This search goes through 9 crystals of space group R3 to find a minimum direct gap of 3.95 eV, within 0.10 eV. We calculate the minimum direct gap with r2SCANh in VASP 6.6.1 for one crystal at a time. We use crystal structures that PBEsol relaxed beforehand.

For every candidate, we already know the mean atomic mass, listed here:

| candidate | mean atomic mass (u) |
|---|---|
| AlGa2InS6 | 47.36 |
| Li4TaV2BiO12 | 35.58 |
| Sc2GaInSe6 | 74.83 |
| LiTi2BiO6 | 40.76 |
| Ga2InN3 | 49.38 |
| Y3ScO6 | 40.77 |
| LiPb2BiO6 | 72.63 |
| Ga2InSb3 | 103.26 |
| Ga2InP3 | 57.86 |

To choose among the candidates, the search uses what earlier results show for crystals of space group R3, namely that a higher mean atomic mass mostly comes with a smaller minimum direct gap.

We begin with Sc2GaInSe6 and obtain 1.37 eV. The result lies below the target. We therefore turn to LiTi2BiO6, whose mean atomic mass of 40.76 u is lower, and obtain 3.92 eV. This crystal is therefore the one the search looks for.